CaAu5 (F-43m): finding the biaxial strain in the (111) plane for a given density

Task: determine the biaxial strain in the (111) plane for which the density of CaAu5 (F-43m) equals 14.886 g/cm³ to within 0.030 g/cm³, using PBEsol calculations in the unnamed plane-wave code. The runs are restricted to -3, -2, -1 and 0 %, and no other settings are available.

At 0 % the result is 14.796 g/cm³. At present the value is too low. It is known that stretching a crystal usually lowers its density, so the search moves to -2 %. This gives 15.113 g/cm³. A linear estimate from the last two runs puts the target near -0.6 %. We take the closest setting, -1 %, and obtain 14.959 g/cm³. No setting meets the tolerance. The neighbouring settings -1 % and 0 % give results either side of the target of 14.886 g/cm³, but neither lies close enough. The nearer is -1 %, with 14.959 g/cm³, and a straight line between the two results reaches 14.886 g/cm³ at about -0.6 %.